# Searching crystals that contain sodium for one with the wanted density

My goal was to find, among 12 crystals that contain sodium, one whose density comes to 3.2 g/cm³ within 0.1 g/cm³. I ran PBEsol calculations in Quantum ESPRESSO for one candidate at a time. Here are the candidates with their mean atomic mass, which I had beforehand:

```
candidate    structure  mean atomic mass (u)
NaSb         NiAs type                    72
NaPCO              R3m                    20
NaBrF2            R-3m                    35
NaLaMoO5        P4/nmm                    42
NaHf2BiO6        Fm-3m                    68
KNaNb2O6            R3                    34
Na2ScH4ClO4     P4/nmm                    16
Na6S5O            P31m                    26
NaLi3Cl4         Pm-3m                    23
NaNb2HO6            R3                    31
Na8S3O           Pm-3m                    25
Cs2NaCoF6        Fm-3m                    46
```

I chose with one rule in mind: for crystals that contain sodium, earlier results show the mean atomic mass and the density mostly rise together, so a higher mean atomic mass points to a higher density. The first candidate was Na6S5O. Its density is 2.1 g/cm³. That was too low. I tried NaBrF2 next, with a mean atomic mass of 35 u, which is higher, and found 3.2 g/cm³. So this one fits, and I did not need to look further.